Goal: find the share of Nb replaced by Hf at which the formation energy of Nb3B2 (P4/mbm) reaches -0.478 eV/atom, within 0.010 eV/atom. Calculated with mBEEF in VASP 6.6.1. The available settings are 0, 16.7, 50, 83.3 and 100 %. Nothing in between can be run.

First calculation at 50 % gives -0.553 eV/atom. Too low. One run does not show which way to go. Second run at 16.7 %: -0.595 eV/atom. Last step made it worse. Reversed to 83.3 %. Value: -0.483 eV/atom. The result is within the tolerance. The search is finished after three runs.